# Screening crystals of space group P-31m that contain oxygen for a target density

Among 13 crystals of space group P-31m that contain oxygen, a crystal is sought whose density lies within 0.1 g/cm³ of 5.2 g/cm³. The density is obtained candidate by candidate from r2SCAN calculations in VASP. For all candidates the mean atomic mass is available in advance. The values are as follows.

```
candidate,mean atomic mass (u)
SrAs2O6,37
GeSb2O6,46
HgAs2O6,50
CaTa2O6,55
CdAs2O6,40
PbSb2O6,61
CaW2O6,56
BaMo2O6,47
CaAs2O6,32
SrW2O6,61
BaW2O6,67
LaCrTeO6,46
CaSb2O6,42
```

Earlier results for crystals of space group P-31m that contain oxygen show that those with a higher mean atomic mass mostly have a higher density, and this guides the choice of candidates. The search started from HgAs2O6, for which the calculated density is 7.1 g/cm³. The result lies above the target. Accordingly, CaAs2O6 was selected, whose mean atomic mass of 32 u is lower. Its calculation yielded 4.6 g/cm³. A straight line through the last two results places the target at a mean atomic mass of about 36 u. Of the remaining candidates, SrAs2O6 comes nearest, at 37 u, and it gave 4.9 g/cm³. From a linear estimate through the last two points, a mean atomic mass of about 42 u is expected to meet the target. CaSb2O6, with 42 u, lies closest, and it gave 5.2 g/cm³. The result matches the target of 5.2 g/cm³, so this is the crystal that was looked for.